The task is to find which of 10 crystals of space group P-3m1 has an elastic constant C12 of 60.0 GPa, within 1.0 GPa. The elastic constant C12 is calculated for one candidate at a time, with LDA in GPAW.

Earlier calculations give the mean nearest-neighbour distance of each candidate. The table lists them.

| candidate | mean nearest-neighbour distance (Å) |
|---|---|
| Cd2SnS3 | 2.71 |
| BaMg2Sb2 | 2.97 |
| Y3C2Br | 2.51 |
| BaMg2As2 | 2.79 |
| BaCa2Bi2 | 3.23 |
| Y2InN3 | 2.36 |
| BaCa2Sb2 | 3.17 |
| BaMg2Bi2 | 3.04 |
| MgH2O2 | 1.20 |
| Sc2Se3 | 2.61 |

Among crystals of space group P-3m1, a larger mean nearest-neighbour distance mostly goes with a lower elastic constant C12. Earlier results show this. The choice of candidate follows from it. The first candidate is BaMg2As2. Its elastic constant C12 comes out at 29.2 GPa. This lies below the target. The search moves to a smaller mean nearest-neighbour distance. The candidate is Y2InN3 (2.36 Å), and it gives 115.1 GPa. Drawn straight through the last two results, the line meets the target near 2.64 Å in mean nearest-neighbour distance. Sc2Se3 comes nearest of the rest, at 2.61 Å. The value is 26.9 GPa. The last two results define a straight line. It reaches the target at a mean nearest-neighbour distance of roughly 2.52 Å. Y3C2Br, at 2.51 Å, is the nearest remaining crystal. It yields 59.7 GPa. This crystal is the one sought. The search ends.